The task is to identify which of 13 crystals that contain sulfur has a minimum direct gap of 0.27 eV, within 0.06 eV. The minimum direct gap is calculated for one candidate at a time with PBEsol in GPAW. Structural relaxation was carried out in advance with PBE, not with the method used for the values reported here.

The mean atomic masses of the candidates are known beforehand and are tabulated below.

```json
[
  {"candidate": "ZnCdHgS3", "structure": "P3m1", "mean atomic mass (u)": 79.09},
  {"candidate": "ScSbTeS2", "structure": "Imm2", "mean atomic mass (u)": 71.69},
  {"candidate": "Ge2CSO", "structure": "Cc", "mean atomic mass (u)": 41.07},
  {"candidate": "BaBeS4", "structure": "P2_1/c", "mean atomic mass (u)": 45.76},
  {"candidate": "Zn2TeS", "structure": "P-4m2", "mean atomic mass (u)": 72.60},
  {"candidate": "KAu3S2", "structure": "C2/m", "mean atomic mass (u)": 115.69},
  {"candidate": "ZnBeS2", "structure": "I-42d", "mean atomic mass (u)": 34.63},
  {"candidate": "TlReS4", "structure": "I4_1/amd", "mean atomic mass (u)": 86.47},
  {"candidate": "ZnCdSeS", "structure": "P3m1", "mean atomic mass (u)": 72.21},
  {"candidate": "Pb4SeS3", "structure": "Pm-3m", "mean atomic mass (u)": 125.49},
  {"candidate": "Hg2PbSeS2", "structure": "P3m1", "mean atomic mass (u)": 125.25},
  {"candidate": "Na2SO", "structure": "P31m", "mean atomic mass (u)": 23.51},
  {"candidate": "GeSeS", "structure": "I2_12_12_1", "mean atomic mass (u)": 61.22}
]
```

Previous results for crystals that contain sulfur suggest that a higher mean atomic mass is mostly accompanied by a smaller minimum direct gap. The next candidate is chosen on this basis.

The initial candidate is ZnCdSeS, which gives 0.47 eV. Since the result exceeds the target, the next candidate should have a higher mean atomic mass. This is ZnCdHgS3 (79.09 u), which gives 0.34 eV. From a straight line through the previous two results, the target should lie at a mean atomic mass of about 82.79 u. The nearest remaining crystal, TlReS4 at 86.47 u, gives 1.07 eV. The result for TlReS4 moved away from the target, contrary to the rule of thumb. This indicates that the mean atomic mass is not the sole factor. The search continues. To lower the result, the next crystal has a higher mean atomic mass: KAu3S2, at 115.69 u. Its calculation gives 1.27 eV. Contrary to the rule of thumb, the result for KAu3S2 is further from the target than before. This shows that the mean atomic mass is not all that matters, and the search goes on. To lower the result, the next crystal has a higher mean atomic mass: Pb4SeS3, at 125.49 u. Its calculation gives 0.27 eV. After five runs, Pb4SeS3 is found to meet the target, with 0.27 eV.